Among 13 crystals that contain niobium, the aim is to find one whose density is 12.990 g/cm³, within 0.200 g/cm³. Each candidate is calculated in turn with PET-OMat-S using UPET.

For each candidate, the mean atomic mass is already known:

\begin{tabular}{lr}
\hline
candidate & mean atomic mass (u) \\
\hline
TiNbSi2 (Pmm2) & 49.2 \\
Nb3Al5 (Pmmm) & 51.7 \\
TiNbAl2Ru4 (Pmm2) & 74.9 \\
SrLi2Nb2O7 (Cmcm) & 33.3 \\
HfTi2NbO8 (Cmm2) & 41.3 \\
NbW2CN2 (C2) & 83.4 \\
HfNb5B4 (P4/m) & 68.6 \\
NbFeP (half-Heusler) & 59.9 \\
NbPb2BiO6 (P4/mmm) & 81.2 \\
TaNb3P4 (Cmmm) & 72.9 \\
ZrHfTaNb2N5 (Imm2) & 70.7 \\
KNbO3 (cubic perovskite) & 36.0 \\
TiNbMo2 (Cmmm) & 83.2 \\
\hline
\end{tabular}

In earlier results for crystals that contain niobium, mean atomic mass and density have mostly risen together, a higher mean atomic mass going with a higher density. This helps decide which candidate to try.

1. The search starts with HfNb5B4, whose density comes out as 8.698 g/cm³.
2. Since the value is too low, the search turns to a higher mean atomic mass, choosing NbW2CN2 (83.4 u). It gives 12.982 g/cm³.

With this result the target is met, and the search among the crystals is complete.